# Adjusting the pressure to obtain a chosen change in volume per atom for TiNbGe2 (Cmmm)

This part of the report searches for the pressure that gives TiNbGe2 (Cmmm) a change in volume per atom of -5.2 %, within 0.2 %, based on calculations with PBE in CP2K. Only the settings 2.5, 5, 7.5 and 10 GPa were available for the runs.

Starting at 2.5 GPa, the calculation returns -1.9 %. Run one used an end setting and came out too high. That leaves settings on one side only. Next is 7.5 GPa, which gives -5.2 %. As this falls within the allowed deviation from -5.2 %, the search stopped here, having taken two runs in total.